The search covers 11 crystals of the CdI2 type. The goal is a density within 0.2 g/cm³ of 7.4 g/cm³, computed with PBE in VASP 6.6.1 for one candidate after another. The following table gives the mean atomic mass, already known, for each candidate.

```
candidate,mean atomic mass (u)
HfPb2,198
CsC2,52
PdTe2,121
Ge2Sn,88
CuF2,34
Zr2B,64
Na2N,20
AsTe2,110
CuSb2,102
CdF2,50
CuI2,106
```

The choice follows a trend from earlier results for crystals of the CdI2 type: where the mean atomic mass is higher, the density is mostly higher as well.

1. We begin with CdF2. Its density comes out as 4.9 g/cm³.
2. Since the value falls short of the target, we pick CuSb2, with a higher mean atomic mass of 102 u. Its result is 7.3 g/cm³.

This crystal is the match, and the search concludes.